For GaInSbP (Pmm2), runs with PBE in VASP were used to locate the biaxial strain in the (100) plane that gives a density of 4.90 g/cm³ ± 0.02 g/cm³. Calculations are available only at the following settings: -2.4, -1.2, 0, +1.2 and +2.4 %.

The first run, at 0 %, gives 4.98 g/cm³.

As stretching a crystal usually lowers its density, and the value obtained so far was too high, the search continued with +1.2 %. The result was 4.90 g/cm³.

With this result the target of 4.90 g/cm³ is met within the tolerance, and the search ends.